The task is to find the biaxial strain in the (0001) plane at which the density of Si5Ge3 (P3m1) reaches 3.36 g/cm³, within 0.01 g/cm³. GFN1-xTB calculations in tblite provide the answer. We can run calculations only at -3, -2, -1 and 0 %.

We start at 0 % and obtain 3.26 g/cm³.

The current result is too low, and stretching a crystal usually lowers its density. The search therefore tries −2 % next and obtains 3.36 g/cm³.

The result lies within the tolerance, which ends the search after two runs.